Which of these 15 crystals of space group R3m has a mean nearest-neighbour distance of 2.365 Å, within 0.020 Å? We calculate the mean nearest-neighbour distance one candidate at a time with LDA in the unnamed plane-wave code.

Each candidate's mean atomic mass is known in advance, and the list is below.

| candidate | mean atomic mass (u) |
|---|---|
| In2SiS | 72 |
| ZrTiSiN | 45 |
| GaInSb2 | 107 |
| YInCdO4 | 54 |
| Si3Ge3Sn2C2 | 56 |
| Sc3HfIr8 | 154 |
| AlGa4In3P8 | 56 |
| Ga5As3P2 | 64 |
| Nb3Co7Mo3 | 75 |
| InSe | 97 |
| TaAsCl | 97 |
| Al5As3P2 | 42 |
| GaAlSb2 | 85 |
| In4As3N | 87 |
| LaMnCoGe | 81 |

For crystals of space group R3m, past results suggest that a larger mean nearest-neighbour distance usually comes with a higher mean atomic mass. We pick candidates with that in mind.

Our first calculation, for Nb3Co7Mo3, gives 2.443 Å.

The result is above the target, so the next pick has a lower mean atomic mass. That is Si3Ge3Sn2C2, with 56 u, and it gives 2.183 Å.

The straight line through the last two results reaches the target at a mean atomic mass of about 69 u, so In2SiS, with 72 u, is next. It comes out at 2.548 Å.

A linear estimate from the last two results points to a mean atomic mass near 64 u. The nearest remaining candidate is Ga5As3P2 (64 u), which gives 2.370 Å.

This is the one we were looking for, found after four runs.